# Dependence of the mean nearest-neighbour distance of Sn2SeS3 (single layer) on biaxial strain in its plane

At which biaxial strain in its plane does Sn2SeS3 (single layer) reach a mean nearest-neighbour distance of 2.6301 Å, within 0.0020 Å? This is determined by calculations with PET-OMat-S in UPET. Runs exist for 0, +1, +2 and +3 % only. Other settings are not covered.

The search starts at 0 %, which gives 2.6189 Å. Value so far: too low. Physically, stretching a crystal usually moves its atoms apart. The search therefore moves to +1 %, with the result 2.6290 Å. This is within the tolerance, and the search ends.